The aim is to find the strain along [11-20] under uniaxial stress at which Ni3S2 (R32) has a volume per atom of 12.75 Å³, within 0.01 Å³. Method: PBEsol in VASP 6.6.1. Runs are possible only at the following settings: -2.4, -1.6, -0.8 and 0 %.

Starting at -0.8 % gives 12.81 Å³. The current value is too high. It is known that stretching a crystal usually gives it more volume. This points to -1.6 %, and the run there gives 12.78 Å³. The last two results, joined by a straight line, hit the target at about -2.40 %. A run at -2.4 %, the nearest setting, gives 12.75 Å³. This meets the target of 12.75 Å³ within the tolerance, and the search ends after three runs.

All runs described above are collected here in the order of execution.

| strain (%) | volume per atom (Å³) |
|---|---|
| -0.8 | 12.81 |
| -1.6 | 12.78 |
| -2.4 | 12.75 |